For WO3 (P6/mmm), the share of W replaced by Mo is sought at which the bulk modulus comes to 177.1 GPa, within 0.8 GPa. Each run is a calculation with PBE in the unnamed plane-wave code. The set of settings at which calculations were possible is limited to 0, 33.3, 66.7 and 100 %.

The starting point is 33.3 %, for which the calculation returns 171.6 GPa. As the value is too low and the direction of change is not yet known, a further calculation is performed at 0 %. It gives 177.3 GPa. The result is therefore within the tolerance, and the search concludes.